Finding the thickness of a film with (110) faces that gives Sr2SeS (P4/mmm) the wanted band gap

We look for the thickness of a film with (110) faces at which Sr2SeS (P4/mmm) has a band gap of 2.456 eV, within 0.010 eV, and run PBE+D3(BJ) calculations in VASP 6.6.1 to find it. A relaxation with r2SCAN provides the crystal structures for these calculations. The workflow accepts only 6.2, 9.3, 12.4 and 15.5 Å as settings, so the answer has to come from this list.

At 15.5 Å, the first calculation yields 2.375 eV.

We begin at the edge of the range and get a value that is too low. This leaves one direction open, so we continue with 9.3 Å and obtain 2.455 eV. That is close enough to the target of 2.456 eV, and the search ends.